## Finding the pressure that gives RuO4 (P-43n) a target minimum direct gap

Using LDA in GPAW, I searched for the pressure that gives RuO4 (P-43n) a minimum direct gap of 2.336 eV, within 0.006 eV. The crystal structures had been relaxed with r2SCAN+D3(BJ) before these calculations. Runs were possible only at 0, 0.5, 1 and 2 GPa, so the answer is limited to these settings.

Starting at 1 GPa, I get 2.265 eV.
This is below the target, and one run does not show which way to move. A second run at 2 GPa gives 2.214 eV.
From a straight line through the last two points, the target should lie at about -0.39 GPa. The closest setting I can use is 0 GPa, and it gives 2.336 eV.
With this, the search is done. The result is within the tolerance, and it took three runs.